Calculations with PBE in CP2K search 11 films with (001) faces for an ionisation energy of 5.663 eV, within 0.100 eV. One candidate is calculated at a time. The following table shows the mean nearest-neighbour distance for each candidate, taken from earlier calculations.

```json
[
  {"candidate": "TiO2(001)", "crystal structure": "C2/m", "film": "12.5 Å", "mean nearest-neighbour distance (Å)": 1.866},
  {"candidate": "Hf3Se2O4(001)", "crystal structure": "–", "film": "8 Å, Se at the surface", "mean nearest-neighbour distance (Å)": 2.150},
  {"candidate": "TaNO(001)", "crystal structure": "P2_1/c", "film": "10.1 Å", "mean nearest-neighbour distance (Å)": 1.960},
  {"candidate": "PbCO3(001)", "crystal structure": "Pnma", "film": "8.6 Å", "mean nearest-neighbour distance (Å)": 1.545},
  {"candidate": "LaTaO4(001)", "crystal structure": "C2/m", "film": "14.2 Å", "mean nearest-neighbour distance (Å)": 1.998},
  {"candidate": "SrO(001)", "crystal structure": "rock salt", "film": "13.0 Å", "mean nearest-neighbour distance (Å)": 2.553},
  {"candidate": "Al2Ge2O7(001)", "crystal structure": "C2/c", "film": "4.6 Å", "mean nearest-neighbour distance (Å)": 1.709},
  {"candidate": "RbF(001)", "crystal structure": "rock salt", "film": "11.5 Å", "mean nearest-neighbour distance (Å)": 2.819},
  {"candidate": "MgO(001)", "crystal structure": "rock salt", "film": "10.5 Å", "mean nearest-neighbour distance (Å)": 2.133},
  {"candidate": "CaWO4(001)", "crystal structure": "I4_1/a", "film": "5.8 Å", "mean nearest-neighbour distance (Å)": 1.881},
  {"candidate": "GeSnO4(001)", "crystal structure": "P2/c", "film": "10.1 Å", "mean nearest-neighbour distance (Å)": 1.895}
]
```

For films with (001) faces, earlier results link a larger mean nearest-neighbour distance with a lower ionisation energy in most cases. The choice of the next candidate followed this rule.

1. GeSnO4(001) is calculated first. Its ionisation energy comes out as 7.413 eV.
2. The value is too high. The search moves to a larger mean nearest-neighbour distance. SrO(001), with 2.553 Å, gives 3.548 eV.
3. A straight line through the two latest results points to a mean nearest-neighbour distance near 2.193 Å. Hf3Se2O4(001) has a mean nearest-neighbour distance of 2.150 Å, the closest among those left. The result is 5.756 eV.

This crystal is therefore the one sought.